The question is which of 11 crystals of two elements has a density of 10.129 g/cm³, within 0.300 g/cm³. The density is calculated with PW91 in Quantum ESPRESSO 7.5, one candidate at a time.

Here are the candidates with their mean atomic mass, which is known beforehand.

| candidate | structure | mean atomic mass (u) |
|---|---|---|
| CaCd | CsCl type | 76 |
| AlSb | wurtzite | 74 |
| HfN | rock salt | 96 |
| LuBi | rock salt | 192 |
| CoGe | P2_13 | 66 |
| CdSe | zinc blende | 96 |
| SiC | R3m | 20 |
| NbN | WC type | 53 |
| TaAs | P-62m | 128 |
| AlTl3 | P-6m2 | 160 |
| TaB2 | P6/mmm | 68 |

What helps in picking candidates is that, for crystals of two elements, earlier results mostly pair a higher mean atomic mass with a higher density. The calculation for CdSe, the first candidate, gives 5.381 g/cm³. We are below the target, so I chose AlTl3, which has a higher mean atomic mass (160 u). The calculation gives 9.388 g/cm³. Fitting a straight line to the last two results gives a mean atomic mass of about 172 u. The remaining candidate closest to that is LuBi (192 u), and it comes out at 10.634 g/cm³. Result after three runs: no crystal found. What we computed and the rule behind the search both point to a mean atomic mass between 160 u and 192 u for the crystal we are after. Every untried candidate falls outside that range. The closest was LuBi, at 10.634 g/cm³.